I was looking for one among 15 crystals of space group Cmcm with a density of 6.14 g/cm³, to within 0.10 g/cm³. Each candidate was calculated in turn in VASP 6.6.1 using r2SCAN. Each candidate's mean atomic mass was known in advance and is given here.

| candidate | mean atomic mass (u) |
|---|---|
| SrLuCuS3 | 70.4 |
| NaSbO3 | 38.5 |
| Ca2AuN | 72.8 |
| MgVO3 | 24.6 |
| CsLuCdSe3 | 109.5 |
| HfSi2 | 78.2 |
| VCdO3 | 42.3 |
| SnS | 75.4 |
| CsCu2Cl3 | 61.1 |
| Ti2Nb | 62.9 |
| VNiO3 | 31.5 |
| NaHg | 111.8 |
| YbSi | 100.6 |
| Y3TaO7 | 50.9 |
| V2B3 | 26.9 |

Earlier results for crystals of space group Cmcm showed that those with a higher mean atomic mass mostly had a higher density, so I used that to guide the choice.

My first pick was Ti2Nb, with a result of 5.93 g/cm³. Since the value was too low, I went for SrLuCuS3, with a higher mean atomic mass of 70.4 u. It came out at 5.54 g/cm³. The step to SrLuCuS3 led away from the target, against expectation, so the mean atomic mass did not tell the whole story. The search continued. Since the value was too low, I went for HfSi2, with a higher mean atomic mass of 78.2 u. It came out at 8.03 g/cm³. A straight line through the last two results put the target at a mean atomic mass of about 72.3 u. Of the crystals left, Ca2AuN came nearest (72.8 u), and it gave 6.11 g/cm³. The result was within the tolerance, so the search among the crystals ended here after four runs.